Which of 12 crystals that contain titanium has a longitudinal speed of sound of 6.404 km/s, within 0.100 km/s? The longitudinal speed of sound is calculated with PET-MAD-S 1.6 in UPET, one candidate at a time.

Each candidate's volume per atom is known from earlier calculations and appears in the following table.

| candidate | structure | volume per atom (Å³) |
|---|---|---|
| CsTiTlF6 | P3m1 | 17.186 |
| Ti2Mo2CN | Imm2 | 12.416 |
| Ti4InSnC2 | P-6m2 | 14.986 |
| TiNbN2 | R3m | 12.555 |
| Hf2TiN2 | P2/m | 13.021 |
| Hf3Ti3CN5 | P2/m | 10.788 |
| Ti2NbMoN4 | Cmmm | 9.960 |
| HfTiMo2N4 | P2/m | 10.442 |
| TiNbSi2 | R-3m | 16.442 |
| TiCu4GeSe3S3 | Cm | 19.868 |
| Ti2GaC | R-3m | 13.629 |
| TiNbSi4 | Pmma | 14.431 |

Among crystals that contain titanium, a larger volume per atom mostly goes with a lower longitudinal speed of sound, according to earlier results. The choice of candidate follows this. The first calculation, for TiCu4GeSe3S3, gives 4.532 km/s. Since the value is too low, TiNbSi2 follows, with its smaller volume per atom of 16.442 Å³. The result is 6.405 km/s. Its result matches the target of 6.404 km/s within the tolerance, and the search stops after two runs.